At which share of Se replaced by Sb does the maximum gap near the Fermi level of MoSeS (R3m) come to 0.70 eV, within 0.02 eV? This is determined below with PBE+D3(BJ) in VASP. The settings considered here are restricted to 0, 8.33, 14.29 and 25 %.

The search is begun at 25 %, where 0.36 eV is found.

The first calculation used the setting at one end of the range and gave a value below the target. The search was accordingly restricted to the remaining side, where 8.33 % yielded 0.56 eV.

The change was in the correct direction but insufficient. A run further on, at 0 %, yields 0.69 eV.

With this value, the target of 0.70 eV is met within the tolerance, so the search was ended after three runs.